### Finding a desired formation energy among crystals that contain silver

Target: a formation energy of −2.2657 eV/atom, within 0.0700 eV/atom. Candidates: 12 crystals that contain silver. Method: r2SCAN in VASP 6.6.1, one candidate per run.

Earlier calculations give the mean nearest-neighbour distance of each candidate:

\begin{tabular}{lrr}
\hline
candidate & structure & mean nearest-neighbour distance (Å) \\
\hline
TlAgSe2 & I-4m2 & 2.75 \\
Cu2Ag & P-3m1 & 2.57 \\
In2Ag3Sn & P4/mmm & 3.05 \\
Cu2Ag4AsPSe8 & C2 & 2.40 \\
Al2CuAgO4 & P-6m2 & 1.92 \\
Ag3Pd & P-6m2 & 2.84 \\
NbAg & R-3m & 2.83 \\
LiAgBi2O6 & R3 & 2.13 \\
MgAg2SnSe4 & I-42m & 2.59 \\
CdAg2SnTe2Se2 & Aem2 & 2.66 \\
Cs2InAgCl6 & Fm-3m & 2.79 \\
InAgAuBSe4 & I-4 & 2.29 \\
\hline
\end{tabular}

For crystals that contain silver, mean nearest-neighbour distance and formation energy mostly rise together in earlier results. A larger mean nearest-neighbour distance therefore suggests a higher formation energy.

1. First, In2Ag3Sn: the formation energy is 0.0622 eV/atom.
2. This is too high, so a crystal with a smaller mean nearest-neighbour distance is next: LiAgBi2O6, with 2.13 Å. It gives −0.9991 eV/atom.
3. Too high, so a crystal with a smaller mean nearest-neighbour distance is tried: Al2CuAgO4, at 1.92 Å, which gives −2.2848 eV/atom.

It meets the target within the tolerance. The search ends after three runs.